Which of 11 crystals that contain selenium has a minimum direct gap of 1.595 eV, within 0.040 eV? This is answered by calculating the minimum direct gap of one candidate at a time, with HSE06+D3(BJ)-ATM in the unnamed code. Before these calculations, all structures were relaxed with a different method, PBE+D3(BJ).

The following table shows the mean atomic mass of all candidates, known in advance.

```
candidate,mean atomic mass (u)
Al2SeS (P-3m1),41.25
InSe (R3m),96.90
Ga2SeS (P-3m1),62.62
InSe (P6_3/mmc),96.90
Mo2TeSe2S (P3m1),84.92
Sn4Se3S5 (Pm),72.67
Sc3BiTe5Se (Cm),106.08
In2SeS (P-3m1),85.17
W3MoSe6S2 (P3m1),98.78
WMoSe4 (Pmmn),99.28
WMoSe3S (P3m1),91.46
```

Among crystals that contain selenium, earlier results suggest that the minimum direct gap mostly falls as the mean atomic mass rises. The search uses this to choose the next candidate. The search starts with W3MoSe6S2, whose minimum direct gap turns out to be 1.834 eV. To bring the result down, the search picks a crystal with a higher mean atomic mass: Sc3BiTe5Se (106.08 u). It gives 1.091 eV. Drawing a straight line through the last two points gives a mean atomic mass of roughly 101.13 u for the target, and the nearest remaining candidate, WMoSe4 (99.28 u), yields 1.598 eV. WMoSe4 meets the target with 1.598 eV. The search took three runs.